Question: which biaxial strain in the (001) plane gives NbP (I4_1md) an in-plane stress of 7.506 GPa, to within 0.700 GPa? Runs with GPAW 26.7.0 at the PBE level settle it. No setting other than -2, -1, +1 and +2 % can be run.

A first calculation at -2 % yields -7.358 GPa. So far the result is too low, and more stretching needs more tensile stress. The search therefore moves to +1 %, with 3.543 GPa. A straight line through the last two runs reaches the target near +2.1 %. The nearest available setting, +2 %, gives 7.016 GPa. That is within tolerance, so no further run is needed. The search took three runs.